This search addresses the strain along [001] under uniaxial stress at which BN (zinc blende) attains a minimum direct gap of 11.35 eV (tolerance 0.02 eV), using the unnamed plane-wave code at the HISS level. The accessible settings were limited to 0, +1.2, +2.4 and +3.6 %, and no intermediate values were considered.

The first run, at 0 %, gives 11.71 eV. The value from the first run at an extreme setting was found to be too high, which left settings on one side only. +2.4 % was taken next and gave 11.46 eV. A linear estimate from the last two runs places the target near +3.5 %, so the closest available setting, +3.6 %, is used next and yields 11.34 eV. The tolerance is therefore satisfied, and the search was completed after three runs.